# A crystal of specified ionisation energy from films that contain chlorine

The 13 films that contain chlorine are searched for an ionisation energy of 4.405 eV, within 0.090 eV, by calculating one candidate at a time with PBEsol in GPAW.

Earlier calculations give the following values of band gap for the candidates:

| candidate | crystal structure | film | band gap (eV) |
|---|---|---|---|
| NaCl(110) | rock salt | 11.9 Å | 4.37 |
| K3Na2Cl5(100) | Immm | 8.3 Å | 4.31 |
| PbHCl(11-20) | P6_3/mmc | 7.8 Å | 0.84 |
| Mg2PCl(11-20) | P-6m2 | 6.7 Å | 1.59 |
| NaLiCl2(110) | P4/mmm | 10.7 Å | 5.35 |
| LiAgCl2(11-20) | R3m | 6.0 Å | 2.85 |
| KCl(001) | rock salt | 9.4 Å | 5.02 |
| Cs5Cl3F2(110) | – | 14 Å, F at the surface | 3.71 |
| AgBi2S3Cl(010) | P2_1/m | 6.0 Å | 0.97 |
| BaHCl(100) | P4/nmm | 10.9 Å | 3.30 |
| CsNiCl3(11-20) | P6_3/mmc | 7.1 Å | 1.01 |
| SrCl2(010) | Pnnm | 10.0 Å | 4.98 |
| ZnCdNCl(11-20) | R3m | 3.5 Å | 1.68 |

The choice is guided by earlier results for films that contain chlorine: where the band gap is larger, the ionisation energy is mostly higher as well.

The search starts with Mg2PCl(11-20), whose ionisation energy comes out as 4.925 eV. The result is too high, so PbHCl(11-20) follows, with a smaller band gap of 0.84 eV. It yields 4.412 eV. The result is within the tolerance, and this crystal is the one sought.